# Which value of the biaxial strain in the (0001) plane gives YSc2Al2N5 (R3m) the required volume per atom

Here is a search problem. For YSc2Al2N5 (R3m), at which biaxial strain in the (0001) plane does the volume per atom come to 10.724 Å³ within 0.030 Å³? The runs use SevenNet-0 in SevenNet 0.13.0. Only the settings -3, -2, -1 and 0 % are open to us, so we work with these.

At 0 %, the first calculation gives 10.961 Å³. The current value is too high, and stretching a crystal usually gives it more volume. Both together point to -2 % as the next setting. Running it gives 10.659 Å³. The results at -2 % and 0 % lie on either side of the target. A run at -1 %, between them, gives 10.810 Å³. The target of 10.724 Å³ lies between the results for -2 % and -1 %, which are neighbours among the available settings, but neither result is within the tolerance. The closest is -2 %, with 10.659 Å³. A straight line between the two results would reach the target at about -1.6 %.